The aim here is to find the biaxial strain in the (001) plane at which ScPb2SbO6 (Fm-3m) has a volume per atom of 14.27 Å³, within 0.04 Å³. The calculations use SevenNet-l3i5 in SevenNet. Keep in mind that results exist only at 0, +1.5, +3 and +4.5 %.

At +4.5 %, the first result is 14.56 Å³. So far the result is too high. We know that stretching a crystal usually gives it more volume, so the search moves to +1.5 %. That run gives 13.98 Å³. The last two points, joined by a straight line, hit the target at about +3.0 %. At +3 %, the nearest setting on offer, the result is 14.26 Å³. This lands within the tolerance around the target of 14.27 Å³, so no further runs are needed.